Using PBEsol in VASP, the density of Li3Bi (I4/mmm) is calculated at several values of the share of Bi replaced by Sb until it comes to 5.14 g/cm³, within 0.09 g/cm³. Only the following settings can be run: 0, 33.3, 66.7 and 100 %.

The first run, at 100 %, gives 3.46 g/cm³. First run: extreme setting, value too low. Only the settings on one side remain, so 33.3 % comes next. Result: 4.65 g/cm³. A straight line through the last two runs reaches the target at about 6 %. The nearest available setting is 0 %, which gives 5.20 g/cm³. This is within the tolerance, so the search stops here.